Find the strain along [110] under uniaxial stress that brings the Poisson's ratio of AlSb (zinc blende) to 0.271 within 0.001. Calculations use PBEsol in Quantum ESPRESSO 7.5. Only -3, -1.5, 0, +1.5 and +3 % may be used as settings for the runs.

Starting at -1.5 %, the calculation gives 0.277.

The value is above the target. With a single run the direction is unknown, so we try -3 %, which gives 0.283.

A linear estimate from the last two runs puts the target near 0.0 %. We take the closest setting, 0 %, and obtain 0.271.

This is within the tolerance of the target, so the search ends here.